Selection of a crystal with a given surface energy from films with (110) faces that contain antimony

The question is which of 14 films with (110) faces that contain antimony has a surface energy equal to 1.108 J/m² to within 0.040 J/m². Candidates are calculated one after another with MACE-MPA-0, using MACE.

Earlier calculations give the following values of mean nearest-neighbour distance for the candidates.

```
candidate        crystal structure    film  mean nearest-neighbour distance (Å)
BaSrPt2Sb6(110)               Amm2   8.0 Å                                2.815
MnCo2Sb(110)               Heusler   6.3 Å                                2.520
MnCoSb4(110)                  P2/m  11.4 Å                                2.531
Ga3Sb2As(110)               Cmc2_1   8.3 Å                                2.529
ZnSnSb2(110)                 I-42d   8.9 Å                                2.699
CdAgSb(110)           half-Heusler   6.9 Å                                2.840
AlSb(110)              zinc blende   8.8 Å                                2.666
BSbO4(110)                I4_1/amd   4.4 Å                                1.609
Li2PtSb(110)                 F-43m   9.0 Å                                2.641
ZrCoSb(110)           half-Heusler  10.8 Å                                2.571
SnSb(110)                rock salt   4.3 Å                                2.920
GaSb(110)              zinc blende   8.6 Å                                2.657
InSb(110)              zinc blende  18.8 Å                                2.848
VFeSb(110)            half-Heusler  10.2 Å                                2.420
```

For films with (110) faces that contain antimony, earlier results indicate that mean nearest-neighbour distance and surface energy mostly move in opposite directions: a larger mean nearest-neighbour distance goes with a lower surface energy. This relation is used to select candidates.

Candidate 1: ZnSnSb2(110). Calculated surface energy: 0.372 J/m². The value is too low. VFeSb(110), with its smaller mean nearest-neighbour distance of 2.420 Å, is calculated next and yields 1.267 J/m². Joining the last two results by a straight line gives a mean nearest-neighbour distance of about 2.470 Å for the target. The closest candidate left is MnCo2Sb(110), at 2.520 Å, which yields 1.103 J/m². This crystal is the one sought, and the search ends.